Aim: find the biaxial strain in the (100) plane at which Mg3Cd2O5 (I4/mmm) has a band gap of 0.89 eV, within 0.01 eV. Method: PBEsol, run in VASP. Calculations are limited to -1.2, 0, +1.2 and +2.4 %.

Starting at 0 %, the value comes out at 0.81 eV.

Too low. The direction is not yet known, so a second run is made at +2.4 %. It gives 0.62 eV.

The last two runs, joined by a straight line, point to about -1.0 %. The run is made at -1.2 %, the nearest setting, and gives 0.90 eV.

This lies close enough to the target of 0.89 eV, and the search stops after three runs.